**Screening crystals of three elements by minimum direct gap**

Goal: among 10 crystals of three elements, find one with a minimum direct gap of 1.6 eV, within 0.3 eV. Minimum direct gap is calculated one candidate at a time with GLLB-SC in GPAW. The crystal structures used here had been relaxed with PBEsol. Candidates with their known mean atomic mass:

| candidate | structure | mean atomic mass (u) |
|---|---|---|
| ZrGeO4 | P-4m2 | 38.0 |
| K2PdC2 | P-3m1 | 41.7 |
| SrTiO3 | R3m | 36.7 |
| NaPN2 | I-42d | 20.5 |
| Li6MgF8 | Fm-3m | 14.5 |
| Y2Si2O7 | P2_1/c | 31.5 |
| Sc2InN3 | P3m1 | 41.1 |
| ZnGeN2 | R-3m | 41.5 |
| HfTiSe4 | I4_1/amd | 90.4 |
| MgSiO3 | C2/m | 20.1 |

The choice follows a trend seen before in crystals of three elements. A higher mean atomic mass there mostly means a smaller minimum direct gap.

Li6MgF8 is run first and gives 14.4 eV. Result too high. Next candidate HfTiSe4, mean atomic mass 90.4 u, higher than before. Result 1.7 eV. The result is close enough to 1.6 eV, so this crystal is the one. Search finished.